This report follows a search among 13 crystals that contain zinc. The target is a minimum direct gap of 2.4 eV within 0.1 eV, and we calculate each candidate with HSE06@PBE in GPAW 26.7.0. The crystal structures come from an earlier relaxation with PBEsol.

The following table gives the known mean atomic mass for each candidate.

| candidate | mean atomic mass (u) |
|---|---|
| Mg4Zn3O7 (Cm) | 29 |
| Zn2TeSe (Pmn2_1) | 84 |
| ZnH4SeN2 (P2_1) | 22 |
| ZnSnN2 (R-3m) | 53 |
| MgZn5Te3S3 (P3m1) | 69 |
| Zn3CdS4 (P-43m) | 55 |
| Zn2SiO4 (spinel) | 32 |
| ZnIn4CdSe8 (C2) | 91 |
| Ba2ZnWO6 (Fm-3m) | 62 |
| Zn2Al2O5 (P6_3/mmc) | 29 |
| ZnTe (P6_422) | 96 |
| ZnAl2GeN4 (Pm) | 31 |
| Mg2ZnCdS4 (P4mm) | 44 |

Earlier results for crystals that contain zinc show that those with a higher mean atomic mass mostly have a smaller minimum direct gap, and this guides the choice.

For MgZn5Te3S3, the first candidate, we get 1.3 eV. To bring the value up, we take ZnSnN2, a crystal with a lower mean atomic mass of 53 u. The result is 2.0 eV. A linear estimate from the last two results suggests a mean atomic mass of roughly 44 u. The closest remaining candidate is Mg2ZnCdS4, with 44 u, whose calculation yielded 2.4 eV. This crystal is the one the search looks for, so it ends here.